### Mean nearest-neighbour distance of LiNbO3 (R-3c) as a function of pressure

Target: a mean nearest-neighbour distance of 1.915 Å ± 0.005 Å for LiNbO3 (R-3c). Setting varied: pressure. Method: PBEsol in VASP 6.6.1. Runs are available only at 0, 4, 8 and 16 GPa.

The search starts at 0 GPa, where the value is 1.972 Å. The current value is too high, and pressure usually brings the atoms closer together. This points to 8 GPa as the next setting. It gives 1.913 Å. The value falls inside the tolerance, and the search ends here.